**Screening crystals that contain silicon for a specified effective electron mass**

This experiment searches 14 crystals that contain silicon for an effective electron mass of 0.381 mₑ, with a tolerance of 0.020 mₑ. The effective electron mass of each candidate is obtained separately with optB88-vdW in SIESTA. Before these calculations, all structures were relaxed with PBE. The candidates and their band gap, as obtained in earlier calculations, are set out below.

| candidate | band gap (eV) |
|---|---|
| ZnSiN2 (R3m) | 0.8 |
| Si2GeSnO8 (Cmmm) | 2.0 |
| HfSiN2O (Cc) | 3.7 |
| ZrSi2O6 (C222) | 5.0 |
| Zr2SiGeO8 (Cmmm) | 1.1 |
| SiSn3O8 (P2/m) | 0.9 |
| SiGe2SnO8 (Pm) | 1.2 |
| HfSiC2 (P3m1) | 0.9 |
| SiGeO4 (C2) | 4.1 |
| Si3Ge2SnN8 (Pm) | 2.4 |
| SiGe3O8 (P2/m) | 1.6 |
| Zr2HfSiO8 (Cmmm) | 2.4 |
| SiC (P6_3mc) | 1.9 |
| SiGeTeS3 (P1) | 1.4 |

Earlier work on crystals that contain silicon shows that a larger band gap is mostly found together with a larger effective electron mass, and this is used to direct the search.

1. Candidate 1: SiGe2SnO8. Result: 0.229 mₑ.
2. This is too low, so a crystal with a larger band gap is taken next: SiC, with 1.9 eV. It gives 0.393 mₑ.

The crystal sought has thus been found, and the search is complete.